This search goes through 11 crystals that contain tungsten one at a time, calculating the density with PBE in the unnamed code, until one reaches 5.30 g/cm³ within 0.20 g/cm³.

The mean atomic mass of every candidate is already known and is listed below.

```
candidate   structure  mean atomic mass (u)
Nb4W2C3          C2/m                    86
Ti3WSi8          Amm2                    46
TiWSi2Ge2        Amm2                    72
WSi2           P6/mmm                    80
TaW3Si8        I4/mmm                    80
TiVW2O8          Immm                    50
VWSi2Ge2         Amm2                    73
Ti3W3SiGe2      P-62m                    96
TaWSiC            R3m                   101
HfAlWC            R3m                   100
HfWSiC           Pmmm                   101
```

For crystals that contain tungsten, earlier data show a higher density mostly accompanying a higher mean atomic mass. That trend informs which candidate comes next.

The calculation for TiWSi2Ge2, the first candidate, gives 8.09 g/cm³. As the result is above the target, the next candidate should have a lower mean atomic mass. Ti3WSi8, at 46 u, comes out at 5.34 g/cm³. That matches the target of 5.30 g/cm³. Search closed after two runs.